## Screening crystals of space group Imm2 that contain nitrogen for a chosen density

Of 9 crystals of space group Imm2 that contain nitrogen, one was sought with a density of 9.719 g/cm³, within 0.300 g/cm³. The density was calculated candidate by candidate, using MACE-MPA-0 in MACE 0.3.16. Known beforehand, the mean atomic mass of each candidate is listed below.

| candidate | mean atomic mass (u) |
|---|---|
| WMoN2 | 76.95 |
| TaNbN2 | 75.47 |
| Al3PN2 | 23.32 |
| HfTi2CN2 | 52.37 |
| Hf3Sn3N8 | 71.69 |
| Al2GaAsN2 | 37.77 |
| YScBN3 | 31.12 |
| TaWN2 | 98.20 |
| Nb2V2CN3 | 42.72 |

The next candidate was chosen using earlier results for crystals of space group Imm2 that contain nitrogen, in which a higher mean atomic mass mostly came with a higher density.

Started with Al2GaAsN2, which gave 4.499 g/cm³. The last result was below the target. Next was Hf3Sn3N8, chosen for its higher mean atomic mass of 71.69 u, and it gave 8.917 g/cm³. The last two results, joined by a straight line, placed the target near a mean atomic mass of 77.85 u. The nearest candidate left, WMoN2 at 76.95 u, was run next and gave 12.957 g/cm³. A straight line through the last two results put the target at a mean atomic mass of about 72.73 u. Of those left, TaNbN2 came nearest (75.47 u) and gave 11.480 g/cm³. Stopped the search after four runs. The results and the search rule placed the mean atomic mass of the wanted crystal between 71.69 u and 75.47 u. No remaining candidate had a mean atomic mass in that range. The closest was Hf3Sn3N8, with 8.917 g/cm³.